To find the thickness of a film with (001) faces at which NaBr (rock salt) has a band gap of 5.385 eV, within 0.006 eV, a series of HSE06@PBE calculations was run in GPAW 26.7.0. All crystals were first relaxed with PBEsol, and the calculations were then performed on the relaxed structures. Runs can be performed at 5.9, 8.9, 11.8 and 14.8 Å, and at no settings in between.

Starting from 14.8 Å, the first result is 5.367 eV. The opening run sat at one end of the available settings, and the value it produced was too low. The remaining candidates all lie on one side, so 8.9 Å comes next. Its result is 5.404 eV.

The runs at 8.9 Å and 14.8 Å lie on either side of the target, so 11.8 Å is calculated next. This gives 5.389 eV. The result lies within the tolerance, and the search is complete after three runs.